Candidate by candidate, PBEsol calculations in the unnamed plane-wave code test 10 films with (100) faces for a minimum direct gap within 0.090 eV of 0.890 eV.

Earlier calculations already give the mean nearest-neighbour distance of each candidate, listed below.

| candidate | crystal structure | film | mean nearest-neighbour distance (Å) |
|---|---|---|---|
| Zr5Ti5S2O18(100) | – | 10 Å, S at the surface | 1.957 |
| Cd2SiSnP4(100) | I-4 | 8.6 Å | 2.352 |
| CdSO4(100) | Pmn2_1 | 6.5 Å | 1.606 |
| Ag2GeTeS2(100) | Imm2 | 8.3 Å | 2.346 |
| CdHgS2(100) | Pna2_1 | 3.6 Å | 2.443 |
| BaSrCu2O3(100) | – | 13 Å, Sr at the surface | 1.959 |
| WO3(100) | P4/ncc | 7.9 Å | 1.773 |
| InTlS2(100) | I4/mcm | 15.5 Å | 2.675 |
| Li2MgZrO4(100) | I-4m2 | 10.5 Å | 2.055 |
| CsAg3S2(100) | C2/m | 14.6 Å | 2.609 |

Among films with (100) faces, a larger mean nearest-neighbour distance mostly goes with a smaller minimum direct gap, according to earlier results. The search uses this to pick its next candidate. The first candidate is Li2MgZrO4(100), and its minimum direct gap comes out at 3.115 eV. Too high. We turn to InTlS2(100), whose mean nearest-neighbour distance is larger at 2.675 Å, and obtain 0.869 eV. With that, the search finds its crystal and ends.